The question for AgGaS2 (I-42d) is at which biaxial strain in the (110) plane its minimum direct gap reaches 2.11 eV, within 0.01 eV. We answer it with RS-DDH calculations in VASP. The atomic positions and cell shapes had already been relaxed with HSE06 before the present calculations. It is worth keeping in mind that the runs are limited to a fixed set of settings, namely -1.6, -0.8, 0, +0.8 and +1.6 %.

We start at 0 % and obtain 2.18 eV.

We are above the target, and with only one run the way forward is not clear. At -0.8 % the value is 2.21 eV.

A straight line through the last two runs reaches the target at about +1.87 %. The nearest setting available is +1.6 %, which gives 2.11 eV.

With 2.11 eV at +1.6 %, the target of 2.11 eV is met, and the search ends after three runs.

All of the runs discussed so far are collected in the following table in the order they were carried out.

```
strain (%)  minimum direct gap (eV)
0                              2.18
-0.8                           2.21
1.6                            2.11
```